We search 11 crystals of space group R-3 that contain oxygen for one with a band gap of 6.52 eV, within 0.10 eV, computing candidates one by one with PBE0@PBE in GPAW 26.7.0. The structures had been relaxed beforehand with PBEsol.

The table below lists the mean atomic mass of each candidate, which is already known.

```
candidate	mean atomic mass (u)
MgCdC2O6	26
MgSiO3	20
MgGeO3	29
Li8PbO6	24
ZnSiO3	28
MgSnO3	38
Ba2TaBiO6	76
LaYAl2O6	38
Hf2ZnHgO6	72
SnSiO3	39
GaInO3	47
```

For crystals of space group R-3 that contain oxygen, earlier results mostly pair a higher mean atomic mass with a smaller band gap. Candidates are picked with this in mind. We start with SnSiO3, which gives 3.15 eV. With the result too low, we turn to MgSiO3, which has a lower mean atomic mass (20 u). Result: 8.62 eV. With the result too high, we turn to MgSnO3, which has a higher mean atomic mass (38 u). Result: 5.12 eV. A straight line through the last two results puts the target at a mean atomic mass of about 31 u. Of the candidates left, MgGeO3 comes nearest with 29 u, and it gives 6.51 eV. This crystal is the one sought, so the search ends after four runs.